# Finding the biaxial strain in the (0001) plane that gives Li2TaNbO6 (R3) a chosen volume per atom

We want the biaxial strain in the (0001) plane that brings the volume per atom of Li2TaNbO6 (R3) to 10.326 Å³. A deviation of up to 0.020 Å³ is accepted. The runs use LDA, in SIESTA 5.4.2. Only a fixed set of settings is allowed: -1.6, -0.8, 0, +0.8 and +1.6 %.

A first calculation at -1.6 % gives 9.993 Å³.

So far the value is too low. Since stretching a crystal usually gives it more volume, the search moves to 0 %. The result is 10.210 Å³.

On a straight line through the last two results, the target lies at about +0.86 %. At +0.8 %, the nearest available setting, we get 10.322 Å³.

The result falls within the tolerance. No further runs are needed.

The table below lists every run described above, in the order in which they were made.

\begin{tabular}{lr}
\hline
strain (\%) & volume per atom (Å³) \\
\hline
-1.6 & 9.993 \\
0 & 10.210 \\
0.8 & 10.322 \\
\hline
\end{tabular}